Calculations with PBE, performed in ABINIT, are used to find the pressure at which Nb (bcc) has a mean nearest-neighbour distance of 2.844 Å, allowing a deviation of 0.004 Å. Calculations are available only at the settings 0, 4, 8 and 16 GPa.

The search begins at 0 GPa, where the result is 2.867 Å. It is established that pressure usually brings the atoms closer together. Since the value so far is too high, the search moved to 4 GPa, where the calculation gave 2.845 Å. Since this value is within the tolerance of the target value, no further runs are needed.